For Ag5Sn (R32) we search for the biaxial strain in the (10-10) plane that gives a volume per atom of 17.573 Å³ within 0.030 Å³. Each run is a PBEsol calculation in the unnamed code. Calculations can be done at 0, +1.2, +2.4 and +3.6 %, and at no other setting.

The first run, at +1.2 %, gives 17.777 Å³.

Our last value was too high, and since stretching a crystal usually gives it more volume, we know where to look next. The run at 0 % gives 17.582 Å³. The result lies within the tolerance, and we stop the search at this point.